The aim is to identify, among 12 crystals of space group P4/mmm, one with a Debye temperature of 471 K (within 10 K), calculating candidates one after another with PET-OMat-S in UPET.

Listed below is the mean nearest-neighbour distance for each candidate, as known from earlier calculations.

```
candidate  mean nearest-neighbour distance (Å)
Pb4Te3Se                                3.1919
NaSrInHg                                3.3802
TiNb3CN3                                2.2121
FeNiAu2                                 2.7114
PtGeTeSe                                2.7753
NiCu6Pt                                 2.5404
Mn4Co3Pt                                2.5143
LaGa5Ir                                 2.7475
Al3AuRu2                                2.5955
HfNbN2                                  2.2437
Fe6RuGe                                 2.4984
TiAl5AgMo                               2.7605
```

For crystals of space group P4/mmm, earlier results indicate that the Debye temperature is mostly lower where the mean nearest-neighbour distance is larger. This relation was used to choose candidates.

1. For FeNiAu2, the first candidate, the result is 216 K.
2. Below target. Next is TiNb3CN3, chosen for its smaller mean nearest-neighbour distance (2.2121 Å), with the result 635 K.
3. Joining the last two results by a straight line gives an estimated mean nearest-neighbour distance of about 2.4075 Å, and Fe6RuGe, with 2.4984 Å, is the closest candidate left. Its result is 409 K.
4. Since the value is below the target, the next choice is HfNbN2, whose mean nearest-neighbour distance is smaller at 2.2437 Å. The result is 471 K.

Because this result lies within the tolerance, this crystal is the one sought, identified after four runs.